## Number of layers as a control on the band gap of HfSeS (P-3m1)

Calculations with HSE03 in VASP are used to determine the number of layers at which HfSeS (P-3m1) has a band gap of 1.258 eV, to within 0.007 eV. The geometries were taken from an earlier relaxation with PBE+D3(BJ). Calculations are available only at the following settings: 1, 2, 3 and 4 layers.

The search opens with a run at 4 layers, which gives 1.113 eV. A value that is too low at the very end of the range leaves only one direction open. The search accordingly moves to 2 layers, where the result is 1.167 eV.

The last step went in the right direction but not far enough, so the next run goes further, to 1 layer. It gives 1.256 eV. The value falls within the tolerance, and the search stops here, having used three runs.

The following table summarizes each of the runs described above, in order of execution.

```
layers	band gap (eV)
4	1.113
2	1.167
1	1.256
```